Screening crystals of three elements by minimum direct gap

The search covers 11 crystals of three elements and looks for a minimum direct gap of 2.2 eV ± 0.1 eV. Each candidate gets its own r2SCAN+rVV10 calculation in the unnamed code. The table gives the known mean atomic mass of each candidate.

\begin{tabular}{lr}
\hline
candidate & mean atomic mass (u) \\
\hline
ZnSn3O4 (P4mm) & 61 \\
Al4Se3S (P3m1) & 47 \\
Sr3SiO (Pnma) & 61 \\
W3Te5S (Cm) & 136 \\
GaInO3 (R-3) & 47 \\
BeSO4 (F-43m) & 18 \\
MoSeS (P3m1) & 69 \\
SnPb3O4 (I4mm) & 101 \\
Be3CdO4 (I-42m) & 25 \\
LiNbO3 (C2/m) & 30 \\
SrNiO2 (Cmcm) & 45 \\
\hline
\end{tabular}

For crystals of three elements, earlier results link a higher mean atomic mass to a smaller minimum direct gap in most cases. The search uses this to pick candidates. For W3Te5S, the first candidate, the calculation gives 1.1 eV. The result stays under the target. The next candidate, SnPb3O4, has a lower mean atomic mass (101 u) and gives 2.2 eV. This crystal is the one the search looks for, and the search ends after two runs.